Search over the pressure for CoAs (Pnma), target density 8.59 g/cm³, tolerance 0.02 g/cm³. Method PBEsol, program unnamed. The calculations can be done at -2, -1, 0, 0.3, 0.7, 3, 5, 7.5 and 10 GPa and at no other settings.

At 0 GPa the first run gives 8.65 g/cm³. Value too high at this point. Because pressure raises the density, the correction points toward -2 GPa. Run at -2 GPa: 8.55 g/cm³. Straight-line estimate: -1.20 GPa. Next run at the nearest available setting, -1 GPa. Result 8.60 g/cm³. The target was 8.59 g/cm³, and this result is within tolerance. Done.